## Tuning the density of Fe3Pt (Cu3Au type) by biaxial strain in the (001) plane

Runs with MEAM in LAMMPS determine at which biaxial strain in the (001) plane the density of Fe3Pt (Cu3Au type) comes to 11.962 g/cm³, within 0.020 g/cm³. The available settings are limited to -2.4, -1.2, 0, +1.2 and +2.4 %.

A first run at -1.2 % yields 12.013 g/cm³.

So far the result is too high, and because stretching a crystal usually lowers its density, the search moves to +1.2 %: 11.883 g/cm³.

A straight line through the last two runs reaches the target at about -0.3 %. The nearest available setting, 0 %, gives 11.931 g/cm³.

The search ends without a match. The results for -1.2 % and 0 %, which are neighbours, bracket 11.962 g/cm³, yet both fall outside the tolerance. The closest is 0 % at 11.931 g/cm³, and linear interpolation puts the target near -0.5 %.